Which pressure puts the band gap of Ca3H2I4 (I4/mmm) at 2.6 eV, allowing 0.1 eV either way? Runs with PBE in SIESTA provide the answer. Runs were possible at a fixed set of values, namely 0, 1.5, 3 and 6 GPa.

The search begins at 3 GPa, which gives 2.1 eV. The value is too low. One run cannot tell us the direction, so we try 1.5 GPa next. The result is 2.3 eV. Following a straight line through the last two points leads to about -0.8 GPa. The nearest setting on offer is 0 GPa, and it yields 2.6 eV. The value falls within the tolerance. With three runs, the search is complete.